Finding a crystal with a wanted surface energy among films with (11-20) faces

Using PBE in VASP, we calculate the surface energy of 12 films with (11-20) faces one at a time until we find one at 1.25 J/m², within 0.10 J/m². Below are the values of mean nearest-neighbour distance for all candidates, as obtained in earlier calculations.

```
candidate        crystal structure   film  mean nearest-neighbour distance (Å)
ScNb(11-20)                WC type  6.1 Å                                 2.80
TiWN(11-20)                   P3m1  4.5 Å                                 2.00
MnFeSe2(11-20)               P-3m1  3.8 Å                                 2.51
Sc3AlN4(11-20)                R-3m  4.7 Å                                 2.07
Zn2CdTe3(11-20)               P3m1  4.5 Å                                 2.63
IrRuSi4(11-20)                R-3m  4.0 Å                                 2.38
HgSe(11-20)               wurtzite  8.9 Å                                 2.62
BaYbPBr(11-20)                 R3m  4.4 Å                                 2.83
TaWN2(11-20)                 P-6m2  7.3 Å                                 2.13
AlIn2P3(11-20)                P3m1  4.1 Å                                 2.41
AlIn2As3(11-20)               P3m1  8.5 Å                                 2.56
SnPbSeS(11-20)                 R3m  4.3 Å                                 2.70
```

A useful guide comes from earlier results for films with (11-20) faces: where the mean nearest-neighbour distance is larger, the surface energy is mostly lower.

We started with TiWN(11-20), which gives 2.59 J/m². Too high. We therefore moved to a larger mean nearest-neighbour distance and took IrRuSi4(11-20), with 2.38 Å. It yields 1.19 J/m². That matches the target of 1.25 J/m² within the tolerance, and the search ends after two runs.